Selecting from crystals that contain gallium by shear modulus

The search covers 12 crystals that contain gallium, and ends when a candidate with a shear modulus of 39.2 GPa, within 3.0 GPa, is found. Each SevenNet-l3i5+D3(BJ) calculation is done in SevenNet 0.13.0. The volume per atom of each candidate, known from earlier calculations, is listed below.

```
candidate,structure,volume per atom (Å³)
AlGaIn2O6,P-3m1,11.4
GaInSb2,P3m1,31.7
GaAlP2,P3m1,20.2
ScGa2InO6,R3,11.0
GaInCu2O4,P-6m2,12.5
Sc8AlGaN10,R-3m,10.7
AgGaS2,I-42d,21.3
AlGaAg2S4,Aem2,21.4
Ga2AsP,P-4m2,21.4
Al4GaAs4P,I-4,22.2
Al2GaBi3,Imm2,32.4
GaInS3,R3c,20.3
```

For crystals that contain gallium, previous results suggest that the shear modulus is mostly lower when the volume per atom is larger, and the candidates are chosen with this in mind.

The first calculation, for Al2GaBi3, gives a shear modulus of 9.2 GPa. Too low, so Al4GaAs4P is chosen next for its smaller volume per atom of 22.2 Å³. Its result is 31.2 GPa. A straight line through the last two results puts the target at a volume per atom of about 18.5 Å³. Of the candidates left, GaAlP2 comes nearest (20.2 Å³), and it gives 40.6 GPa. The target is met by GaAlP2, at 40.6 GPa, after three runs.